Using VASP at the r2SCAN level, we search for the strain along [010] under uniaxial stress at which the density of Hf2TiVO8 (Pmm2) equals 6.485 g/cm³ within 0.004 g/cm³. Runs could be performed exclusively at -1.6, -0.8, 0, +0.8 and +1.6 %, and no intermediate settings were considered.

We begin at 0 %, which gives 6.468 g/cm³. The current value is too low. As stretching a crystal usually lowers its density, the appropriate next setting is -0.8 %, for which the calculation returned 6.487 g/cm³. With this result inside the tolerance, the search is complete after two runs in total.